# Linear thermal expansion coefficient at 300 K among crystals of the WC type

Using PBEsol in VASP, the linear thermal expansion coefficient at 300 K of 15 crystals of the WC type is calculated one candidate at a time until one lies within 0.50 ×10⁻⁶/K of 9.52 ×10⁻⁶/K. The shear modulus of each candidate, known from earlier calculations, is listed below.

```
candidate,shear modulus (GPa)
TiSe,90.4
HfSe,85.2
TaP,133.4
NbC,105.7
WP,152.3
YTe,38.4
MoSb,79.7
RuMo,130.2
WB,86.0
NbP,120.6
VSe,100.3
AlCu,52.7
TaC,146.6
LiPt,57.3
LiMg,9.2
```

Among crystals of the WC type, a higher shear modulus has mostly gone with a smaller linear thermal expansion coefficient at 300 K in earlier results, and the search uses this as a guide. Starting with YTe, the result is 11.04 ×10⁻⁶/K. This is too high, so a crystal with a higher shear modulus is next: AlCu, with a shear modulus of 52.7 GPa. It gives 16.99 ×10⁻⁶/K. Against the rule of thumb, the value for AlCu departs from the target. The shear modulus is therefore only a partial guide, and the search continues. Being above the target, this calls for a higher shear modulus. NbC, at 105.7 GPa, gives 6.55 ×10⁻⁶/K. A linear estimate from the last two results places the target near a shear modulus of 90.6 GPa. The closest remaining candidate is TiSe, at 90.4 GPa, with 9.25 ×10⁻⁶/K. The crystal matches the target value 9.52 ×10⁻⁶/K within the tolerance, which ends the search.